The task is to find a crystal with a volume per atom of 29.58 Å³, within 0.70 Å³, among 9 crystals that contain magnesium. The volume per atom of each candidate is computed separately with PBEsol in VASP 6.6.1.

Each candidate's mean atomic mass, known in advance, is given below.

| candidate | mean atomic mass (u) |
|---|---|
| MgZnAsF (P3m1) | 45.90 |
| MgCdC12 (P6/mmm) | 20.06 |
| MgSnO2 (R3m) | 43.75 |
| MgZn3Te4 (Cm) | 91.36 |
| CaMgAgN (F-43m) | 46.57 |
| MgZnRh4O8 (F-43m) | 44.95 |
| Mg5Se2S3 (I-4m2) | 37.56 |
| MgZnGa4O8 (F-43m) | 35.47 |
| MgCd3TeSe3 (P3m1) | 90.76 |

The choice is guided by a trend seen in earlier results for crystals that contain magnesium: a higher mean atomic mass mostly comes with a larger volume per atom.

We begin with MgSnO2 and obtain 14.87 Å³. This is too low, so a crystal with a higher mean atomic mass is tried next: MgZn3Te4, whose mean atomic mass is 91.36 u. It gives 29.30 Å³. This is the required crystal. The search took two runs.